## Which crystal fits? A target density among crystals of the CdI2 type

The task is to find a crystal among 11 crystals of the CdI2 type whose density is 13.11 g/cm³. A deviation of 0.30 g/cm³ is allowed. We calculate one candidate after another with PBE in VASP.

The following table gives the known mean atomic mass of every candidate.

```
candidate  mean atomic mass (u)
Li2Bi                        74
TlRh2                       137
BaH2                         46
ScSi2                        34
Cd2S                         86
InH2                         39
CrO2                         28
CsC2                         52
Sr2Ru                        92
LiHg2                       136
AsTe2                       110
```

Among crystals of the CdI2 type, a higher mean atomic mass mostly goes with a higher density. This is known from earlier results. It guides the choice of candidates.

We begin with Li2Bi, which gives 4.95 g/cm³. We are below the target. Next is TlRh2, with a higher mean atomic mass of 137 u. Its result is 13.17 g/cm³. The tolerance is met. We have found the crystal we were looking for.